Reaching a target minimum direct gap in ScGaN2 (P3m1) by varying the biaxial strain in the (0001) plane

The task is to find the biaxial strain in the (0001) plane that brings the minimum direct gap of ScGaN2 (P3m1) to 2.594 eV, within 0.020 eV. Each run is a PBE calculation in FLEUR. The atomic positions and cells had already been relaxed with PBEsol. Runs are available only at -3, -1.5, 0, +1.5 and +3 %.

First run: at 0 %, the result is 2.329 eV. The value lies below the target. One point does not fix the direction. So we try -1.5 % next, which gives 2.527 eV.

Right direction, not yet far enough. The run at -3 % yields 2.634 eV. The target, 2.594 eV, falls between the results for -3 % and -1.5 %. These two settings are neighbours. Neither run comes within the tolerance. -3 % is closest, with 2.634 eV. Linear interpolation puts the target at about -2.4 %.